For TiNbSiC (P4/mmm), find the pressure at which the lattice parameter a comes to 3.337 Å within 0.001 Å. Each run is a calculation with PBE in VASP. The setting must be one of 0, 1.5, 3 and 4.5 GPa, as no other runs are possible.

Run one is made at 0 GPa and gives 3.346 Å. The value so far is too high. Since pressure usually shortens the lattice parameters, the next setting is 1.5 GPa, which gives 3.337 Å. At 1.5 GPa the result is 3.337 Å, which meets the target of 3.337 Å. That took two runs in all.